## Ionisation energy screening across films that contain tellurium

Target: ionisation energy equal to 4.742 eV within 0.020 eV, among 8 films that contain tellurium. Method PBE, code SIESTA 5.4.2, one candidate per run.

The band gap of each candidate is known from earlier calculations:

```
candidate          crystal structure    film  band gap (eV)
InTe(100)                     I4/mcm   8.6 Å            0.7
TlAgTe(010)                     Pnma   7.4 Å            1.0
PdTeSe(11-20)                   P3m1   4.0 Å            0.4
PbTe(110)                  rock salt   9.3 Å            1.0
Ge4SnTe4S(11-20)                 R3m   8.4 Å            0.8
MgZn3Te2S2(11-20)               P3m1   8.3 Å            2.2
NaBiTe2(11-20)                  R-3m   9.0 Å            1.1
HfGeTe4(110)                  Cmc2_1  11.5 Å            0.5
```

Among films that contain tellurium, a larger band gap has mostly gone with a higher ionisation energy in earlier results, so the search uses that.

I started with MgZn3Te2S2(11-20). Result: 5.457 eV. Too high. Moving to a smaller band gap, I ran Ge4SnTe4S(11-20) (band gap 0.8 eV) and got 4.680 eV. Too low, so next a crystal with a larger band gap: TlAgTe(010) (1.0 eV), which gives 4.602 eV. TlAgTe(010) goes the wrong way relative to the trend. Band gap alone does not decide the outcome. Since the value is too low, a larger band gap is needed. NaBiTe2(11-20), with 1.1 eV, gives 4.725 eV. That is close enough to 4.742 eV to be within the tolerance, so this crystal is the one sought.